Search among crystals that contain manganese for a target maximum zone-centre phonon frequency without LO shift

Sought is a crystal among 11 crystals that contain manganese whose maximum zone-centre phonon frequency without LO shift is 283 cm⁻¹ (within 10 cm⁻¹). Candidates are calculated one after the other with PET-OMat-S, using UPET 0.3.1.

Values of mean nearest-neighbour distance, known for each candidate from previous calculations, are summarised in the following table.

```
candidate    structure  mean nearest-neighbour distance (Å)
MnCo8Ni           P3m1                               2.4592
Mn3PtF8          P-42m                               2.2005
MnFe3Pt4        I4/mmm                               2.6985
SrMnF6           Fm-3m                               1.9118
MnWB8             P2/m                               1.8392
MnFe2BiO6           R3                               2.0319
Mn3Au3O8           R32                               2.0103
MnZnO2          Pmc2_1                               2.0249
Sc2MnS4Cl2      I4/mmm                               2.3854
MnFe2Ni5Pd4       Pmm2                               2.5899
MnCoNi2           Pmm2                               2.4949
```

For crystals that contain manganese, earlier results indicate that the maximum zone-centre phonon frequency without LO shift is mostly lower when the mean nearest-neighbour distance is larger. This trend was applied when selecting candidates. The first candidate is MnZnO2, for which 491 cm⁻¹ is obtained. Since the value is too high, a larger mean nearest-neighbour distance is looked for. Sc2MnS4Cl2 (2.3854 Å) is chosen and gives 369 cm⁻¹. Fitting a straight line to the last two results gives a mean nearest-neighbour distance of about 2.6395 Å. So MnFe2Ni5Pd4 is next, at 2.5899 Å. Its result is 252 cm⁻¹. Following a straight line through the last two results, a mean nearest-neighbour distance of about 2.5357 Å should fit. MnCoNi2, with 2.4949 Å, is the nearest remaining and gives 284 cm⁻¹. This crystal matches the target of 283 cm⁻¹ within the tolerance and is taken as the result of the search.